This section describes a search for the strain along [110] under uniaxial stress at which the calculated volume per atom of Cr3Ge (Pm-3n) equals 11.58 Å³ within 0.01 Å³. All runs used r2SCAN as implemented in the unnamed plane-wave code. Runs are available at -3, -2, -1 and 0 % and at no other settings.

The first run, at 0 %, gives 11.75 Å³. The value obtained so far is too high. Since stretching a crystal usually gives it more volume, the next run was made at -2 %, which gives 11.64 Å³.

The last two values, joined by a straight line, point to about -3.1 %. Since -3 % is the closest available setting, it was used next and gives 11.58 Å³. This meets the target within the tolerance, and the search is therefore complete.